# The biaxial strain in the (0001) plane at which AlGa5PN5 (P3m1) attains a given volume per atom

For AlGa5PN5 (P3m1), the aim is a volume per atom of 13.20 Å³, within 0.04 Å³, by adjusting the biaxial strain in the (0001) plane. Each run is calculated with PBE in VASP 6.6.1. Runs could be performed at 0, +1.5, +3 and +4.5 % and at no other settings.

The first run, at 0 %, gives 12.90 Å³.

It is known that stretching a crystal usually gives it more volume. As the current value is too low, the next run uses +1.5 % and gives 13.20 Å³. This is close enough to the target, and two runs suffice.